Which of 14 crystals of three elements has an effective electron mass of 0.89 mₑ, within 0.03 mₑ? The effective electron mass is calculated with AM05 in VASP, one candidate at a time. Geometries: taken from a prior relaxation with PBEsol. The candidates and their band gaps, known from earlier runs:

| candidate | structure | band gap (eV) |
|---|---|---|
| Zn5Te3S2 | R3m | 0.38 |
| CaClF | P4/nmm | 5.59 |
| SrZrO3 | P6_3/mmc | 3.37 |
| BaClF | P4/nmm | 5.35 |
| Al2GaN3 | P6_3mc | 3.24 |
| Cd4TeS3 | Cm | 0.48 |
| ScAl2N3 | P3m1 | 2.96 |
| Si5GeN8 | R-3m | 2.37 |
| TiSiO4 | I4_1md | 1.53 |
| Sc4InN5 | I4/m | 0.89 |
| TeH2O3 | P1 | 3.47 |
| Al2InN3 | P6_3mc | 1.33 |
| Si3Ge3N8 | C2 | 3.00 |
| SrHfS3 | P4mm | 0.60 |

In earlier results for crystals of three elements, a larger effective electron mass was mostly found together with a larger band gap. This steers the choice.

1. The first crystal calculated is Cd4TeS3, giving 0.10 mₑ.
2. Going to a larger band gap because the value is too low: TeH2O3, band gap 3.47 eV, result 0.87 mₑ.

Match found: this is the crystal that was looked for. Search closed.